The question is which pressure brings the density of Si5GeC4 (P3m1) to 3.784 g/cm³ within 0.010 g/cm³. I calculate this with MACE-MPA-0 in MACE. I can give results for 0, 8, 12 and 16 GPa only, since these are the settings at which runs are possible.

At 16 GPa, the first result is 3.886 g/cm³. The value so far is too high. Since pressure raises the density, I moved to 8 GPa, which gave 3.751 g/cm³. The runs at 8 GPa and 16 GPa lie on either side of the target, so I go to 12 GPa between them and obtain 3.821 g/cm³. I could not find a setting within the tolerance. 8 GPa and 12 GPa are adjacent settings whose results bracket 3.784 g/cm³, yet both miss it. 8 GPa comes closest, at 3.751 g/cm³. Interpolating linearly between them puts the target at about 9.9 GPa.